The task: find one of 11 crystals of space group Cmcm whose volume per atom is 31.39 Å³, within 0.80 Å³. We calculate candidates one by one with PBE in the unnamed code.

The mean atomic mass of every candidate is already known. The table lists it.

```
candidate  mean atomic mass (u)
SeO                          47
Cd                          112
MgC                          18
Hg                          201
NaC3                         15
BaZr2O5                      50
BeC                          11
SnPb2Se3                    128
WGe                         128
Re                          186
CaC                          26
```

Earlier results for crystals of space group Cmcm show that those with a higher mean atomic mass mostly have a larger volume per atom. We use this to guide the choice.

First we calculate MgC. We get 10.41 Å³. Too low. Hg has a higher mean atomic mass, 201 u. Its result is 31.57 Å³. This is the crystal we are looking for, so the search ends.